Calculations with RPBE+D3 in GPAW 26.7.0 search 13 crystals of space group R3m for a lattice parameter a of 4.154 Å, within 0.020 Å. One candidate is calculated at a time.

Each candidate's mean atomic mass is known beforehand, as listed below.

| candidate | mean atomic mass (u) |
|---|---|
| SiSnC2 | 42.70 |
| Bi2Te2Se | 150.43 |
| InTe | 121.21 |
| GaInP2 | 61.62 |
| SnPbAsP | 107.95 |
| GaTlTeSe | 120.17 |
| SnPbSbP | 119.66 |
| SnPbBiP | 141.47 |
| Sb2Te2S | 106.16 |
| InSe | 96.90 |
| GaSe | 74.35 |
| GaInTeSe | 97.78 |
| Bi2Te2S | 141.04 |

Earlier results for crystals of space group R3m show that those with a higher mean atomic mass mostly have a larger lattice parameter a. This trend guided the choice of candidates.

The first calculation, for GaSe, gives 3.828 Å. The result is too low. The next crystal, SnPbAsP, has a higher mean atomic mass of 107.95 u. It yields 4.165 Å. This crystal is therefore the one sought.